## Finding the pressure that gives Ba2ZrTiO6 (P4/mmm) a target lattice parameter a

I wanted to find the pressure at which the lattice parameter a of Ba2ZrTiO6 (P4/mmm) reaches 4.095 Å, within 0.005 Å, using PBEsol calculations in VASP. Calculations can be carried out at 0, 3, 6 and 12 GPa and at no other setting.

The first run, at 0 GPa, gave 4.106 Å. The last value was too high. Because pressure usually shortens the lattice parameters, I chose 3 GPa for the next run, and it gave 4.082 Å. I found no setting that gives 4.095 Å within the tolerance. The settings 0 GPa and 3 GPa are adjacent, and their results lie on either side of the target without reaching it. Of the two, 0 GPa comes closest with 4.106 Å. Interpolating linearly, the target would be reached at about 1.4 GPa.